This page records a search among 11 crystals that contain fluorine for a mean nearest-neighbour distance of 2.22 Å, with a tolerance of 0.04 Å. Each candidate is calculated in turn with vdW-DF-C09 in SIESTA 5.4.2.

Below, each candidate is listed with its known mean atomic mass.

\begin{tabular}{lr}
\hline
candidate & mean atomic mass (u) \\
\hline
HfNF (half-Heusler) & 70.5 \\
SrClF (P4/nmm) & 47.4 \\
KCrF3 (I4/mcm) & 29.6 \\
HfI2F2 (Cmmm) & 94.1 \\
Sr4Cl7F (P-43m) & 51.5 \\
Cs2ClF (P4/mbm) & 80.1 \\
MgF2 (rutile) & 20.8 \\
NiPtF6 (R-3) & 46.0 \\
K2AgF4 (I4/mmm) & 37.4 \\
ZnPtF6 (R-3) & 46.8 \\
RbF (rock salt) & 52.2 \\
\hline
\end{tabular}

In earlier work on crystals that contain fluorine, the mean nearest-neighbour distance has generally been larger where the mean atomic mass is higher, so we pick candidates with that in mind. For Cs2ClF, the first candidate, the calculated mean nearest-neighbour distance is 3.00 Å. This is above the target, so we move to a crystal with a lower mean atomic mass, namely K2AgF4 (37.4 u), which gives 2.27 Å. From a straight line through the last two results, the mean atomic mass we want is about 34.5 u. The nearest remaining candidate is KCrF3 (29.6 u), giving 2.22 Å. The result meets the target of 2.22 Å, so this is the crystal we wanted.